We have 12 crystals that contain zinc and want the one whose minimum direct gap is 4.841 eV, within 0.100 eV. Each candidate gets its own TASK calculation in GPAW 26.7.0, one after another. The crystal structures were relaxed beforehand with PBE, and these calculations start from those structures.

The table below gives the mean atomic mass, which we already have for each candidate.

```
candidate     structure  mean atomic mass (u)
MgZnCd2Te4          I-4                103.11
ZnHgSe2          P6_3mc                105.98
ZnSe        zinc blende                 72.18
ZnCdSe2            P3m1                 83.93
ZnIn2O4          spinel                 51.29
MgZn5O6              R3                 37.27
Mg2ZnO3           P-3m1                 27.00
ZnCdTeSe          I-4m2                 96.09
Zn3P2          P4_2/nmc                 51.62
MgZnSeS            P3m1                 50.18
ZnCdO2             P3m1                 52.45
ZnAl2O4          spinel                 26.19
```

So, going by earlier results for crystals that contain zinc, a higher mean atomic mass mostly means a smaller minimum direct gap, and that is how the candidate is chosen. We start with Zn3P2, and its minimum direct gap comes out as 1.145 eV. Since that is too low, Mg2ZnO3, with a lower mean atomic mass of 27.00 u, is next. Result: 4.880 eV. So this is the crystal we were looking for.